We search for the strain along [010] under uniaxial stress that brings the uniaxial stress of Pt4Si3Ge (Pm) to 2.03 GPa, allowing 0.20 GPa, using PBE in VASP. The setting can take the values -1.6, -0.8, +0.8 and +1.6 %, and runs at intermediate settings are not possible.

We start at -0.8 % and obtain -0.94 GPa. Setting +0.8 % is tried next and gives 0.98 GPa. The choice follows from the last result being too low, since more stretching needs more tensile stress.

Drawing a straight line through the last two points gives about +1.67 %. The nearest setting we can use, +1.6 %, yields 1.95 GPa. With this, the target is met and the search is complete.